Selecting from crystals that contain lanthanum a crystal with a required bulk modulus

The question in this section is which of 10 crystals that contain lanthanum has a bulk modulus of 54.0 GPa, to within 5.0 GPa. The bulk modulus was calculated one candidate at a time with PBEsol in the unnamed plane-wave code.

Values of the formation energy from earlier calculations are available for all the candidates and are listed in the table.

```
candidate  structure  formation energy (eV/atom)
La2TiPbO6        R-3                      -2.851
LaY2H6F3        R-3m                      -1.683
La2YH6F3        R-3m                      -1.664
LaScSe3         Pnma                      -1.898
La3YO6            Pm                      -3.486
La2TaN3O        Immm                      -1.862
La2ScAlO6     P2_1/c                      -3.490
LaTaGe2O8      I-4m2                      -2.344
LaZn       CsCl type                      -0.275
LaGaAu      P6_3/mmc                      -0.780
```

Earlier results for crystals that contain lanthanum show that those with a higher formation energy mostly have a lower bulk modulus, and this was used to guide the choice of candidates.

I began with La3YO6, which gives 124.3 GPa.

Since the result is too high, I moved to LaScSe3, whose formation energy is higher at -1.898 eV/atom, and this gives 65.5 GPa.

Based on a straight line through the last two results, the formation energy needed is about -1.587 eV/atom. The closest remaining candidate is La2YH6F3 (-1.664 eV/atom), giving 63.4 GPa.

The last two results give a linear estimate of about -0.617 eV/atom for the formation energy. Among those left, LaGaAu comes nearest at -0.780 eV/atom, and its result is 80.1 GPa.

The rule of thumb does not work for LaGaAu, whose result moved away from the target. The formation energy is evidently not the whole story, and the search goes on. Since the result is too high, I moved to LaZn, whose formation energy is higher at -0.275 eV/atom, and this gives 52.3 GPa.

With 52.3 GPa, LaZn is close enough to 54.0 GPa, and the search finished after five runs.